Setting the pressure to hit a target density for CaSi (Cmcm)

The question was which pressure brings the density of CaSi (Cmcm) to 2.60 g/cm³, give or take 0.01 g/cm³. I answered it with PBE runs in GPAW. Keep in mind that the settings are limited to 0, 2, 4, 6 and 8 GPa.

The first run, at 0 GPa, gave 2.37 g/cm³.

The value so far is too low. We know that pressure raises the density. So I tried 2 GPa next. It gives 2.46 g/cm³.

A linear estimate from the last two runs puts the target near 5.1 GPa. I used 6 GPa, the closest setting available. The result was 2.60 g/cm³.

This lies within the tolerance of the target. The search took three runs.